At which strain along [001] under uniaxial stress does the volume per atom of C (diamond) reach 5.782 Å³, within 0.006 Å³? Calculations with RPBE in VASP 6.6.1 answer this. Runs could be performed at -0.8, 0, +0.8 and +1.6 % and at no other settings.

The first run, at −0.8 %, gives 5.747 Å³.

The value so far was too low. Since stretching a crystal usually gives it more volume, the next run moved to +0.8 %, which gave 5.821 Å³.

Drawing a straight line through the last two results puts the target near −0.04 %, so the next run is at 0 %, the closest setting available. It gives 5.784 Å³.

That result is within the tolerance, and no further runs were needed.